Finding the strain along [001] under uniaxial stress that gives TiVCN (P4/mmm) the wanted Fermi velocity

At which strain along [001] under uniaxial stress does the Fermi velocity of TiVCN (P4/mmm) reach 4.96 ×10⁵ m/s, within 0.01 ×10⁵ m/s? I ran PBEsol calculations in GPAW to find out. The settings we could run are -2, -1, 0, +1 and +2 %. Nothing in between was computed.

At 0 % the result is 4.91 ×10⁵ m/s.

Below target. To see which way to go, the next run is at −1 %, with 4.96 ×10⁵ m/s. This one is inside the tolerance, and the search ends with two runs.